The question here is at which biaxial strain in the (0001) plane the strain normal to the plane of Hg2TeS (P3m1) reaches -0.836 %, within 0.200 %. Calculations with PBEsol in GPAW 26.7.0 are used to answer it. Calculations are available only at the following settings: -2, -1, +1 and +2 %.

We begin at -1 % and obtain 0.921 %. The value so far is too high. Since a crystal that is stretched in a plane usually gets thinner across it, the next setting to try is +2 %, which gives -1.711 %. A linear estimate from the last two points puts the target near +1.0 %, so we run at +1 %, the closest setting, and obtain -0.869 %. This is within the tolerance, so the search ends here after three runs.